# Tuning the minimum direct gap of AlBN2 (P-6m2) through the pressure

For AlBN2 (P-6m2), we search for the pressure that gives a minimum direct gap of 3.663 eV, within 0.030 eV, using G0W0@LDA as implemented in ABINIT 10.8.3. All crystal structures are relaxed beforehand with PBE+D3(BJ). We compute this quantity only at 0, 1, 2 and 4 GPa.

At 0 GPa, the calculation yields 3.845 eV. The search starts at one end of the range, where the value turns out too high. The remaining settings all lie on one side, and the run with 2 GPa returns 3.542 eV.

The straight line through the two most recent points crosses the target at roughly 1.2 GPa. Running at 1 GPa, as close as the settings allow, gives 3.674 eV. This result lies within the tolerance, and the search ends.